# Searching crystals of space group R3m that contain nitrogen for a target minimum optical phonon frequency

Which of 11 crystals of space group R3m that contain nitrogen has a minimum optical phonon frequency of 117 cm⁻¹, within 3 cm⁻¹? I calculate the minimum optical phonon frequency with PET-MAD-S 1.6+D3(BJ) in UPET 0.3.1, one candidate at a time.

For all candidates, the mean atomic mass is known in advance:

| candidate | mean atomic mass (u) |
|---|---|
| Y2ScInN4 | 49.2 |
| BaSiN2 | 48.4 |
| YSc2GaN4 | 38.1 |
| Lu2ScInN4 | 70.7 |
| YSc2AlN4 | 32.7 |
| LiBiNF | 62.2 |
| ZnSnN2 | 53.0 |
| ZnGeN2 | 41.5 |
| ZnSiN2 | 30.4 |
| Al2PN | 24.7 |
| Y2Sc3Al2N7 | 33.2 |

My choice was guided by earlier results for crystals of space group R3m that contain nitrogen. In these, a higher mean atomic mass mostly comes with a lower minimum optical phonon frequency.

My first calculation is for ZnSnN2 and gives 96 cm⁻¹. Too low, so next comes ZnGeN2 with a lower mean atomic mass of 41.5 u, giving 133 cm⁻¹. A linear estimate gives a mean atomic mass of about 46.5 u. The nearest remaining candidate is BaSiN2 with 48.4 u, and its result is 119 cm⁻¹. With this result, the search is complete. This is the crystal I was after.